In this exercise, we look for the share of Ti replaced by Ga at which Ti (hcp) has a lattice parameter c of 4.812 Å, to within 0.002 Å. The calculations use GFN1-xTB in tblite 0.8.0. In this exercise, calculations are limited to 0, 2.08, 3.12 and 5.56 %.

The first run, at 5.56 %, gives 4.792 Å. Our first run sat at the end of the range of settings, and its value came out too low. Only settings on one side remain, so we try 2.08 % next, which gives 4.812 Å. This is within the tolerance, so the search ends here.